Question: which of 12 crystals of three elements has a minimum direct gap of 6.1 eV, within 0.2 eV? We calculate the minimum direct gap one candidate at a time, using HSE06@PBE in GPAW. All calculations start from structures relaxed with PBE. We list the mean atomic mass of each candidate, which is already known.

```
candidate,structure,mean atomic mass (u)
Pb2SeS,Pmm2,131
SrZrO3,Imma,45
Cs2SnCl6,Fm-3m,66
MgHgS2,R3m,72
NbBO4,I4_1/amd,28
ZnSnCl6,R-3,50
Al2SiO5,Pnnm,20
Na3Ag2F5,Immm,38
HfSiO4,P-3m1,45
Na4TeO5,P-1,30
HgAl2Se4,spinel,81
HfSi2N4,I-42d,42
```

Among crystals of three elements, a higher mean atomic mass mostly goes with a smaller minimum direct gap. This comes from earlier results. It helps us pick the next candidate.

1. We start with MgHgS2. The result is 1.6 eV.
2. Too low. We move to a lower mean atomic mass and try Al2SiO5 (20 u). The result is 6.7 eV.
3. Drawing a straight line through the last two results gives a mean atomic mass of about 26 u. We pick NbBO4, whose mean atomic mass of 28 u is closest. It gives 4.8 eV.

The mean atomic mass range left open by the search is 20 u to 28 u. This range follows from the results so far and the rule used to pick candidates. There are no untried candidates inside it. The search therefore ends here, after three runs. Of the crystals tried, Al2SiO5 came closest with 6.7 eV.